### Finding the pressure that gives Cu4I3Cl (Cm) the wanted mean nearest-neighbour distance

To find at which pressure the mean nearest-neighbour distance of Cu4I3Cl (Cm) comes to 2.4195 Å, within 0.0020 Å, we ran calculations with PET-OMat-S+D3(BJ) in UPET 0.3.1. Runs are possible at 0, 0.5, 1 and 2 GPa and at no other setting.

The search begins at 0 GPa. The result is 2.4527 Å. With the result too high, the choice of the next setting follows from the fact that pressure usually brings the atoms closer together. Running 1 GPa gives 2.4356 Å. From the last two runs, a linear estimate places the target near 1.94 GPa. The run at 2 GPa, the nearest available setting, gives 2.4205 Å. That result is close enough to 2.4195 Å, and the search stops.